The question is which shear strain between [1-100] and [0001] brings the mean nearest-neighbour distance of Bi2Te2S (R-3m) to 2.978 Å, within 0.001 Å. Calculations with SevenNet-l3i5+D3(BJ) in SevenNet answer it. The available settings are 0, +2.25, +4.5 and +6.75 %. No others can be run.

First setting: 0 %. Result: 3.005 Å. The first setting lay at the edge of the range. The resulting value was too high. The search could only continue in one direction. It continued with +2.25 %. The value there is 2.995 Å. Fitting a straight line to the last two points puts the target at about +6.1 %. The run at +6.75 %, the nearest option, gives 2.978 Å. This run, at +6.75 %, hits the target with 2.978 Å.